Finding the share of Se replaced by Te that gives Ga2SeS (single layer) a chosen lattice parameter a

The question is which share of Se replaced by Te brings the lattice parameter a of Ga2SeS (single layer) to 3.716 Å, within 0.010 Å. Calculations with PET-OMAD-S in UPET 0.3.1 answer it. The set of possible settings is limited to 0, 25, 50, 75 and 100 %.

First setting: 100 %. Result: 3.862 Å. The first setting lay at the edge of the range. The resulting value was too high. The search could only continue in one direction. It continued with 50 %. The value there is 3.753 Å. The linear estimate from the last two runs is about 33 %. The closest setting on offer is 25 %. The result is 3.711 Å. This meets the target of 3.716 Å within the tolerance. The search stops after three runs.

For reference, each run from the steps above is listed here in sequence.

```
share replaced (%)  a (Å)
100                 3.862
50                  3.753
25                  3.711
```